The goal was to identify which of 12 crystals with the Heusler structure has a minimum optical phonon frequency of 91.5 cm⁻¹ to within 3.0 cm⁻¹. For this purpose, the minimum optical phonon frequency was calculated with MACE-MPA-0 in MACE 0.3.16, one candidate after another.

The following table gives, for each candidate, the mean nearest-neighbour distance known from earlier calculations.

| candidate | mean nearest-neighbour distance (Å) |
|---|---|
| TaCo2Sn | 2.648 |
| Li2MgPb | 2.971 |
| NbAlRu2 | 2.683 |
| Al2CoCu | 2.508 |
| AlCu2W | 2.593 |
| TbGaCd2 | 3.093 |
| YCdAu2 | 3.035 |
| RbLi2Sb | 3.192 |
| FeNi2Ru | 2.523 |
| MnCd2Rh | 2.821 |
| HfBe2Co | 2.499 |
| AlCu2Au | 2.638 |

The choice of candidates was guided by earlier results for crystals with the Heusler structure, in which a larger mean nearest-neighbour distance mostly goes together with a lower minimum optical phonon frequency.

For the first candidate, MnCd2Rh, we obtain a minimum optical phonon frequency of 112.0 cm⁻¹. This is above the target, so we turned to a crystal with a larger mean nearest-neighbour distance, namely Li2MgPb (2.971 Å), which gives 111.8 cm⁻¹. As the value lies above the target, the search continued with TbGaCd2, which has a larger mean nearest-neighbour distance of 3.093 Å and gives 93.0 cm⁻¹. Its value matches the target of 91.5 cm⁻¹ within the tolerance, so this is the crystal that was sought.